Target: a density of 6.34 g/cm³ for ZnTe (P6_3mc), with a tolerance of 0.02 g/cm³. The setting to vary is the pressure, and the calculations use bond-order in LAMMPS. We can only run the calculations at 0, 2, 4 and 6 GPa.

We start at 0 GPa and get 5.85 g/cm³. So far the result is too low. We know that pressure raises the density, so the next run uses 4 GPa. It gives 6.19 g/cm³.

From the last two runs, a linear estimate points to 5.8 GPa. Rounding to the nearest available setting, we run at 6 GPa and obtain 6.34 g/cm³. This meets the target of 6.34 g/cm³ within the tolerance. The search is complete.